### The pressure at which LiI (rock salt) attains a chosen mean nearest-neighbour distance

We next determine the pressure that gives LiI (rock salt) a mean nearest-neighbour distance of 3.0109 Å, within 0.0070 Å, through a series of PBE calculations in VASP. Runs are available at 0, 1, 2, 3 and 4 GPa and at no other settings.

At 2 GPa, the starting point, the result is 2.9261 Å. The value so far is too low. Since pressure usually brings the atoms closer together, the next run moved to 1 GPa, which gave 2.9633 Å.

Following a straight line through the two most recent runs, we expect the target around -0.3 GPa. At 0 GPa, the nearest available setting, we obtain 3.0086 Å. The result falls within the tolerance, so this setting is the one we keep.